Solving for the thickness of a film with (0001) faces at which LiNbO3 (R-3) reaches a target band gap

The target is a band gap of 4.051 eV for LiNbO3 (R-3), within 0.005 eV. The setting to vary is the thickness of a film with (0001) faces. Each run uses PBEsol in the unnamed code. We can run the calculation at 4.7, 9.5, 14.2 and 18.9 Å, and at no other setting.

At 14.2 Å, the first run yields 3.988 eV. The result falls short of the target. We need a second point to see the trend. At 4.7 Å, the value is 4.093 eV. The runs at 4.7 Å and 14.2 Å lie on either side of the target. A run at 9.5 Å, between them, follows. It returns 4.050 eV. This is within the tolerance. The search ends.